The goal here is to find, among 13 crystals of space group I4_1/amd that contain oxygen, a crystal with a volume per atom of 10.770 Å³, within 0.300 Å³. Each candidate is calculated separately with r2SCAN in the unnamed plane-wave code.

The table below lists the mean atomic mass of each candidate, which is already known.

```
candidate  mean atomic mass (u)
Ag2PbO2                      91
BaAg2O2                      77
CaCrO4                       26
Cu2PbO2                      73
CaAg2O2                      58
SnO2                         50
ScPO4                        23
DyAgO2                       76
ZnCu2O4                      37
SrAg2O2                      67
LiAlO2                       16
TaBO4                        43
ZrO2                         41
```

The choice of candidate is guided by earlier results for crystals of space group I4_1/amd that contain oxygen, in which a higher mean atomic mass mostly came with a larger volume per atom.

The first candidate is SrAg2O2, with a volume per atom of 16.679 Å³.

The value lies above the target. We therefore choose a crystal with a lower mean atomic mass, namely ScPO4 (23 u), which gives 10.485 Å³.

With a result this close to 10.770 Å³, this crystal is the answer, found after two runs.